Among 12 crystals that contain scandium, one is sought whose shear modulus lies within 4.0 GPa of 28.6 GPa. Each candidate is calculated in turn with PBEsol in the unnamed plane-wave code.

Earlier calculations give the following values of volume per atom for the candidates.

```
candidate         volume per atom (Å³)
ScIn3N4 (Pm)                     15.13
Sc4InN5 (R-3m)                   11.43
ScCd (CsCl type)                 21.17
ScFeBi2O6 (R3)                   12.92
ScTaO4 (Pmn2_1)                  19.34
YSc2N3 (Immm)                    12.23
YSc3Al2N6 (C2/m)                 10.91
ScAl2InO6 (Cm)                   10.62
Sc5AlN6 (P-6m2)                  12.64
Sc2GeO5 (C2/c)                   12.59
ThSc (P4/mmm)                    27.15
Y3Sc2InN6 (C2/m)                 13.04
```

Earlier work on crystals that contain scandium shows that a larger volume per atom is mostly found together with a lower shear modulus, and this is used to direct the search.

The search starts with YSc3Al2N6, which gives 138.9 GPa. Too high. Moving to a larger volume per atom, the search takes ScCd, whose volume per atom is 21.17 Å³, and obtains 36.1 GPa. The result exceeds the target. The next candidate therefore has a larger volume per atom: ThSc (27.15 Å³), which gives 30.0 GPa. The crystal sought has thus been found, and the search is complete.